This search goes through 10 crystals of space group Cm to find one with a band gap of 0.62 eV, within 0.08 eV. The band gap is calculated with LDA in VASP, one candidate at a time. These calculations start from structures that had already been relaxed with PBE.

As a starting point, the known mean atomic mass of every candidate is listed in the table below.

| candidate | mean atomic mass (u) |
|---|---|
| MgZn5O6 | 37 |
| Si4GeC3 | 28 |
| ZrSiN2O | 33 |
| GeSnS2 | 64 |
| AlGa2InO6 | 38 |
| Zn6Al3GaO12 | 33 |
| Ga2Pd3Sn2 | 99 |
| Ga2Pt3Sn2 | 137 |
| Ga2Ni3Sn2 | 79 |
| TaW3Mo3 | 146 |

Here a trend helps: among crystals of space group Cm, a higher mean atomic mass mostly goes with a smaller band gap, according to earlier results. This guides which candidate to try next.

As a first try, Ga2Pd3Sn2 gives 0.00 eV. Because the result is too low, we choose GeSnS2, whose mean atomic mass of 64 u is lower. Its result is 0.26 eV. That falls short, so the next candidate is AlGa2InO6, with a lower mean atomic mass of 38 u. Its result is 2.04 eV. So far the search has not found a match. From the results and the rule that guided the search, the crystal we want should have a mean atomic mass between 38 u and 64 u, yet none of the remaining candidates falls in that range. The closest result came from GeSnS2, with 0.26 eV.